At which pressure does the lattice parameter c of GaInO3 (C2/m) reach 6.03 Å, within 0.01 Å? Answered by PBE calculations in VASP. Only 0, 2.5, 5 and 10 GPa are available as settings.

Beginning at 0 GPa: 6.09 Å.

Value too high. Because pressure usually shortens the lattice parameters, the search moves to 2.5 GPa. Result: 6.06 Å.

The last two points, joined by a straight line, give about 5.0 GPa. Closest available is 5 GPa, giving 6.03 Å.

This is within tolerance, and the search ends after three runs.